The task is to pick from 11 point defects in crystals that contain silicon one whose substitution energy is 2.5 eV, to within 0.2 eV. I run MACE-MPA-0 calculations in MACE for one candidate after another.

Here is the change in volume per atom of each candidate as known from earlier calculations.

| candidate | crystal structure | defect | change in volume (%) |
|---|---|---|---|
| CoNi3Si8 | Pm-3m | Bi-doped, cell of 24 atoms | 4.742 |
| MgSiAs2 | I-42d | P-doped, cell of 32 atoms | -0.838 |
| Si13Ge3 | Cm | P-doped, cell of 32 atoms | -0.804 |
| ZnGa2SiAs4 | I-42m | Ge-doped, cell of 40 atoms | -0.216 |
| Si4SnC | P3m1 | B-doped, −1.6% biaxial strain in the (0001) plane, cell of 24 atoms | 0.177 |
| VSiC2 | P3m1 | Bi-doped, cell of 48 atoms | 2.370 |
| Al2SiO5 | P-1 | Zn-doped, cell of 32 atoms | 2.375 |
| ZnSiN2 | R3m | O-doped, cell of 28 atoms | 0.084 |
| Co3NiSi4 | R3 | Pt-doped, cell of 32 atoms | 2.076 |
| Mg2SiSnN4 | I-4 | C-doped, cell of 32 atoms | 0.523 |
| Si5Ge2C | R3m | Ga-doped, cell of 32 atoms | -0.174 |

Earlier results for point defects in crystals that contain silicon show that those with a larger change in volume per atom mostly have a higher substitution energy. I use this to choose the next candidate.

For O-doped ZnSiN2, my first candidate, I obtain -2.7 eV. The result is below the target. Next I try Bi-doped CoNi3Si8, whose change in volume per atom is larger (4.742 %), and obtain 2.5 eV. That matches the target of 2.5 eV within the tolerance, so I stop here.